### Setting the electronic permittivity of WMoS4 (P-6m2) by varying the strain along [11-20] under uniaxial stress

The aim is an electronic permittivity of 12.12 for WMoS4 (P-6m2), within 0.01. The strain along [11-20] under uniaxial stress required is searched for with PBE+D3(BJ) in VASP. No settings other than -2.4, -1.2, 0, +1.2 and +2.4 % were considered in the runs.

At +2.4 %, the first run yields 12.32. The first run was made at the extreme setting and gave a value that is too high, so only settings on one side remain. The next run, at 0 %, gives 12.17. Linear estimation from the last two results gives about -0.8 %. At -1.2 %, the nearest setting available, 12.14 is obtained. A linear estimate from the last two runs places the target at about -2.0 %, so the nearest available setting, -2.4 %, is used. It gives 12.12. This result lies within the tolerance, so no further runs are made.